Which of the 15 crystals that contain gallium reaches a formation energy of -1.66 eV/atom, within 0.07 eV/atom? To answer this, r2SCAN calculations in the unnamed code are run for one candidate at a time.

From earlier calculations, the volumes per atom of the candidates are as follows.

| candidate | structure | volume per atom (Å³) |
|---|---|---|
| GaInAsN | Pmc2_1 | 18.7 |
| Ga2HgSn | Cm | 22.5 |
| GaB4AsP4 | R3m | 13.6 |
| Ga5CuSe8 | F-43m | 21.7 |
| Ga3InAs4 | P-43m | 24.1 |
| AlGaHgSe4 | I-4 | 26.1 |
| Ga7As6P | R3m | 22.4 |
| Al5Ga2InAs2P6 | P1 | 21.7 |
| Al2Ga4AsP5 | Pmm2 | 20.7 |
| AlGa3Bi2As2 | Cmm2 | 27.2 |
| YGa9In2N12 | P1 | 12.5 |
| Ga2InSn3 | I-4m2 | 24.6 |
| ScAl3Ga2N6 | Cm | 11.4 |
| Al4GaSb5 | I-4 | 29.3 |
| AlGaCu2O4 | R-3m | 10.4 |

Among crystals that contain gallium, a larger volume per atom has mostly gone with a higher formation energy in earlier results. The choice of candidates follows this trend.

A first calculation, for YGa9In2N12, yields a formation energy of -0.58 eV/atom.

Too high. Next comes AlGaCu2O4, whose volume per atom is smaller, at 10.4 Å³, and its result is -1.89 eV/atom.

A straight line through the last two results puts the target at a volume per atom of about 10.8 Å³. Of those left, ScAl3Ga2N6 comes nearest (11.4 Å³), and it gives -1.30 eV/atom.

Based on the results so far and the selection rule, the crystal sought should have a volume per atom between 10.4 Å³ and 11.4 Å³. None of the candidates not yet tried lies there, so the search closes after three runs without a match. The closest computed value belonged to AlGaCu2O4: -1.89 eV/atom.